At which biaxial strain in the (001) plane does the minimum direct gap of TiSnPb2O6 (P4mm) reach 1.93 eV, within 0.02 eV? Calculations with PBEsol in VASP 6.6.1 answer this. The runs are limited to -1, 0, +1 and +2 %.

The first run, at +2 %, gives 1.84 eV. The first run sat at the edge of the available settings. Its value came out too low. All remaining candidates lie on one side, and 0 % is next. It yields 2.04 eV. A straight line through the last two runs reaches the target at about +1.1 %. The nearest available setting is +1 %. It gives 1.92 eV. This is close enough to the target of 1.93 eV. The search is complete.